Finding the right share of O replaced by N for a chosen lattice parameter c in Sc2SiGeO7 (Cm)

We set out to find which share of O replaced by N gives Sc2SiGeO7 (Cm) a lattice parameter c of 4.822 Å, within 0.003 Å, by calculating with PBEsol in Quantum ESPRESSO. Any answer has to come from a short list, since runs are available at 0, 4.76, 7.14 and 14.29 % and nowhere in between.

A first calculation at 4.76 % comes out at 4.838 Å.

So far the value is too high, and with a single run there is no telling which direction helps. At 7.14 %, the second run gives 4.847 Å.

Drawing a straight line through the two most recent results puts the target near 0.5 %. We run at 0 %, the closest setting on offer, and get 4.821 Å.

The result is within the tolerance, so the search finishes after three runs.